For MgZnO2 (P4/mmm), we search for the biaxial strain in the (001) plane at which the volume per atom equals 9.65 Å³ within 0.02 Å³. All runs use r2SCAN in GPAW. Runs are possible at 0, +1, +2 and +3 %, and at no other setting.

We start at +2 % and obtain 9.76 Å³.

We know that stretching a crystal usually gives it more volume. With the current value too high, this points to +1 %, which yields 9.65 Å³. The result meets the target 9.65 Å³ within the tolerance, and we stop here after two runs.